### Finding the strain along [0001] under uniaxial stress that gives MgBe2N2 (P-3m1) a target volume per atom

Which strain along [0001] under uniaxial stress brings the volume per atom of MgBe2N2 (P-3m1) to 7.709 Å³, within 0.006 Å³? The answer is sought with PBEsol in GPAW. Calculations are available only at the following settings: -1, -0.5, 0, +0.5 and +1 %.

A first calculation at 0 % yields 7.655 Å³. The value so far is too low. Since stretching a crystal usually gives it more volume, the next run moves to +1 %, which gives 7.711 Å³. With this value inside the tolerance, no further runs are needed.